**Finding the strain along [001] under uniaxial stress at which Ga3P2N (Cmc2_1) reaches a target band gap**

For Ga3P2N (Cmc2_1), which strain along [001] under uniaxial stress brings the band gap to 1.34 eV? We accept a result within 0.02 eV. Calculations are done with vdW-DF-cx, using SIESTA. The available settings are 0, +0.8, +1.6 and +2.4 %. No other values can be run.

The search begins at +0.8 %, where the value is 1.39 eV. That is above the target. A single run cannot tell the direction, so we also try +2.4 %. It gives 1.23 eV. A straight line through the last two runs reaches the target at about +1.30 %. The nearest available setting is +1.6 %. It gives 1.31 eV. Result: no setting works. +0.8 % and +1.6 % sit next to each other and bracket 1.34 eV. Neither is close enough. The nearest is +1.6 % at 1.31 eV. Interpolating linearly between them gives about +1.30 %.